Our goal here: a Grüneisen parameter of 1.52 for Ta2C (CdI2 type), within 0.01, by choosing the right pressure. All runs are done with PET-OMAD-S in UPET 0.3.1. The available settings are 0, 3, 6 and 9 GPa. Nothing in between can be computed.

At 6 GPa, our first calculation gives 1.64.

The value is above the target, but from a single run we cannot tell the direction. A second run at 0 GPa gives 1.52.

The result lies within the tolerance, which completes the search.